### The biaxial strain in the (100) plane at which Mn2CoNi (Pmmm) attains a specified maximum atomic spin moment

For Mn2CoNi (Pmmm), the question is which biaxial strain in the (100) plane yields a maximum atomic spin moment of 2.56 μB, within 0.01 μB. The answer is sought through WC calculations performed with FLEUR. The structures used here are those obtained from an earlier relaxation with PBE. Results can be obtained at 0, +0.75, +1.5 and +2.25 %. Intermediate or additional settings are not available.

Starting at 0 %, the value obtained is 2.37 μB. An extreme setting was used for the first run, and the resulting value fell short of the target. The remaining settings all lie on one side of it. Of these, +1.5 % came next and gave 2.56 μB. This lies within the tolerance, and the search ends here.